To find the biaxial strain in the (0001) plane that brings the in-plane stress of WMoTeS3 (P3m1) to −3.8 GPa (within 0.8 GPa), a series of PBE+D3(BJ) calculations was run in VASP 6.6.1. Only the following settings can be checked: -3, -1.5, +1.5 and +3 %.

The first run, at +3 %, gives 6.6 GPa. Current result: too high. It is known that more stretching needs more tensile stress. That points to +1.5 %, which gives 3.5 GPa. Drawing a straight line through the last two results puts the target near −2.0 %. At −1.5 %, the nearest setting available, the result is −4.1 GPa. The result meets the target (−3.8 GPa) within tolerance. Search complete.

The table below gives every run from this memo, in order of execution.

```
strain (%)  in-plane stress (GPa)
3                             6.6
1.5                           3.5
−1.5                         −4.1
```